Adjusting the biaxial strain in its plane to give Bi2S3 (single layer) a chosen band gap

Here I looked for the biaxial strain in its plane that gives Bi2S3 (single layer) a band gap of 0.971 eV, allowing a deviation of 0.020 eV. All runs used PBE+D3 in PySCF. Before these calculations, the structures were relaxed with PBEsol, which is a different method from the one used for the values here. Keep in mind that we can only run the calculations at 0, +1.2, +2.4 and +3.6 %, so the answer has to be one of those settings.

A first run at 0 % gives 1.097 eV. Starting at an extreme setting has a useful consequence here: the value was too high, so every remaining candidate lies on the same side. The next run used +1.2 % and returned 0.975 eV. That is within the tolerance, so the search stops here.